## Search over pressure for a prescribed lattice parameter a of Hf5SiN8 (I-4)

To identify the pressure giving a lattice parameter a of 7.392 Å (tolerance 0.007 Å) for Hf5SiN8 (I-4), we performed PET-MAD-S 1.6 calculations in UPET at several settings. Runs are available at 0, 2, 4 and 8 GPa and at no other settings.

A calculation at 8 GPa gives a value of 7.259 Å.

Given that pressure usually shortens the lattice parameters, and that the value found so far is too low, the search continues at 2 GPa. The result there is 7.361 Å.

The last two values, joined by a straight line, point to about 0.2 GPa. Since 0 GPa is the closest available setting, it was used next and gives 7.394 Å.

This meets the target within the tolerance, and the search is therefore complete.